Selecting a crystal by elastic constant C33 from a set of crystals that contain zinc

Consider 9 crystals that contain zinc. Using PBEsol in GPAW, we calculate the elastic constant C33 candidate by candidate until one reaches 202.86 GPa within 4.00 GPa. The mean nearest-neighbour distance of every candidate is already known from earlier calculations, and the values are collected in the following table.

```
candidate  structure  mean nearest-neighbour distance (Å)
ZnCu2SiS4        I-4                                 2.21
Zn2TeSe          R3m                                 2.49
NaZn2         P6/mmm                                 2.75
Zn3BeSeS3       P3m1                                 2.28
ZnF2          rutile                                 2.03
Zn3TeS2        I-4m2                                 2.39
Zn2HgSe2S      I-4m2                                 2.43
Zn2TeS         P-4m2                                 2.42
ZnAlGaSe4        I-4                                 2.42
```

Earlier results for crystals that contain zinc show that mean nearest-neighbour distance and elastic constant C33 mostly move in opposite directions, so that a larger mean nearest-neighbour distance tends to go with a smaller value of elastic constant C33. We use this to guide the choice among the candidates.

For Zn2HgSe2S, our first candidate, the result is 85.16 GPa.

The value lies below the target, so the next candidate should have a smaller mean nearest-neighbour distance. We take ZnF2, with 2.03 Å, and obtain 200.29 GPa.

This crystal is therefore the one we were looking for.